**Picking one of the films that contain indium to match an ionisation energy**

Calculations with r2SCAN in VASP, done one candidate at a time, were used to find which of 16 films that contain indium has an ionisation energy of 5.18 eV, within 0.07 eV. Before these calculations, all crystal structures were relaxed with PBEsol.

The table lists the band gap for each candidate, from previous calculations.

```
candidate            crystal structure                     film  band gap (eV)
AlInB2Sb4(010)                      Cm                    8.1 Å            0.5
InTlSe2(101)                    I4/mcm                   10.4 Å            1.6
Ga4InSbAs4(11-20)                  R3m                    4.1 Å            1.7
Al2In3Sb4As(11-20)                 R3m                    4.4 Å            1.6
AlInCu2O4(11-20)                  R-3m                    4.6 Å            0.5
Y2Al5In3N10(11-20)                   –    8 Å, Y at the surface            1.8
In3SbPN(11-20)                    P3m1                    6.1 Å            0.3
ScInN2(110)                     P4/mmm                    6.8 Å            0.2
Al5Ga3In2N10(11-20)                  –   8 Å, In at the surface            1.7
AlGa2In2P5(11-20)                  R3m                    7.9 Å            1.6
In3As2P(11-20)                    P3m1                    8.5 Å            1.3
Al5In2N7(110)                        –  11 Å, In at the surface            0.7
InBAsP(11-20)                     P3m1                    3.7 Å            1.3
Al2GaInSb4(010)                     Cm                    8.8 Å            0.9
InAlSb2(11-20)                     R3m                    6.7 Å            0.2
Al2In3P5(100)                    I-4m2                    4.0 Å            2.0
```

The choice is guided by earlier results for films that contain indium, where a larger band gap mostly came with a higher ionisation energy.

1. I started with Ga4InSbAs4(11-20). Result: 5.32 eV.
2. Too high. Moving to a smaller band gap, I ran Al2In3Sb4As(11-20) (band gap 1.6 eV) and got 5.23 eV.

That is close enough to 5.18 eV to be within the tolerance, so this crystal is the one sought.